**Which of the crystals that contain chromium has the wanted formation energy**

Of 10 crystals that contain chromium, I want the one whose formation energy is −1.388 eV/atom, within 0.060 eV/atom. Calculations with PBE in the unnamed plane-wave code are done for one candidate at a time. For each candidate, the table below lists the mean nearest-neighbour distance from earlier calculations.

| candidate | mean nearest-neighbour distance (Å) |
|---|---|
| MnCrAlSb (P2_1) | 2.53 |
| NbCrW2P2 (P4mm) | 2.53 |
| MnCr2AuO4 (C2/m) | 1.99 |
| VMnCrAlO6 (R3) | 1.93 |
| CrCd2NiPt2 (R3m) | 2.65 |
| MnCrP2 (P-3m1) | 2.31 |
| Cr7W6 (R-3m) | 2.53 |
| TiCr2Mo (Heusler) | 2.61 |
| HfTa3Cr2N6 (Pmm2) | 2.16 |
| Nb4CrCN4 (R3m) | 2.16 |

Among crystals that contain chromium, the mean nearest-neighbour distance and the formation energy have mostly risen together in earlier results: where the mean nearest-neighbour distance is larger, the formation energy is usually higher. The search uses this as a guide. The first candidate is HfTa3Cr2N6, and its formation energy comes out as −0.864 eV/atom. The result is above the target. I turn to a crystal with a smaller mean nearest-neighbour distance, MnCr2AuO4 (1.99 Å), which gives −1.364 eV/atom. So this is the crystal that fits the target of −1.388 eV/atom. The search ends after two runs.